### Solution sheet: biaxial strain in the (010) plane and the in-plane stress of Ta2WMoC4 (Amm2)

We look for the biaxial strain in the (010) plane that brings the in-plane stress of Ta2WMoC4 (Amm2) to 20.626 GPa. A deviation of 2.000 GPa is allowed. The method is PBEsol, in the unnamed code. We can run the calculation at -3, -1.5, +1.5 and +3 % only.

Start at -3 %. The result is -25.371 GPa. The current value is too low. Physics tells us that more stretching needs more tensile stress. This points to -1.5 %, which gives -11.989 GPa. From the last two runs, a straight line puts the target at about +2.2 %. The nearest setting is +1.5 %. There we get 10.582 GPa. A straight line through the last two runs reaches the target at about +2.8 %. The nearest available setting is +3 %. It gives 19.828 GPa. That is close enough. The search took four runs.